## Choice of share of Si replaced by Ge to reach a specified density for Si (Ia-3)

The question addressed here is which share of Si replaced by Ge gives Si (Ia-3) a density of 2.55 g/cm³, to within 0.20 g/cm³. Runs are carried out with LDA in SIESTA. The set of permitted settings is limited to 0, 25, 62.5, 87.5 and 100 %, and any run must use one of these.

A first calculation at 62.5 % returns 4.74 g/cm³. Too high so far. A second run, needed to establish the direction, is made at 25 % and returns 3.51 g/cm³. Still short of the target, though heading the right way, so the next run goes on to 0 %. The result is 2.60 g/cm³. This falls within tolerance, so the search is complete after three runs.